Tuning the minimum direct gap of MgI2 (CdI2 type) by number of layers

I want to know at what number of layers the minimum direct gap of MgI2 (CdI2 type) comes to 4.08 eV, within 0.01 eV, and I determine this from PW91 calculations run in FLEUR MaX-R8.1. The crystal structures were relaxed beforehand with r2SCAN+D3(BJ). The settings open to me are 1, 2, 3 and 4 layers. Nothing in between can be run.

At 2 layers the result is 3.95 eV.

That is too low, and one run does not tell me which direction to go, so I tried 1 layer next. It gives 4.08 eV. This is close enough to the target of 4.08 eV, and the search ends after two runs.